Using Quantum ESPRESSO with PBE, runs for SiC (zinc blende) at different values of thickness of a hydrogen-capped film with (110) faces are made until the ionisation energy comes within 0.007 eV of 5.162 eV. Runs can be done at 4.6, 6.2, 7.7 and 9.3 Å only.

Starting point 7.7 Å yields 5.110 eV. That is too low, and one run does not show which way to move, so a second run goes at 6.2 Å. It gives 5.158 eV. That is within tolerance, so the search stops here.